Finding the biaxial strain in the (001) plane that gives PtSeS (C2/m) the wanted volume per atom

For PtSeS (C2/m), the volume per atom should come to 17.46 Å³, within 0.04 Å³, and the task is to find the biaxial strain in the (001) plane that does this. Calculations are made with LDA in SIESTA 5.4.2. Runs are possible only at the following settings: -2.4, -1.6, -0.8 and 0 %.

At 0 % the result is 18.24 Å³. So far the result is too high. It is known that stretching a crystal usually gives it more volume. That points to -1.6 % as the next setting, and it gives 17.70 Å³.

A straight line through the last two runs reaches the target at about -2.31 %. The nearest available setting is -2.4 %, which gives 17.44 Å³. The target of 17.46 Å³ is now met within the tolerance, so the search ends after three runs.

Below is the full list of these runs, in the order in which they were run.

| strain (%) | volume per atom (Å³) |
|---|---|
| 0 | 18.24 |
| -1.6 | 17.70 |
| -2.4 | 17.44 |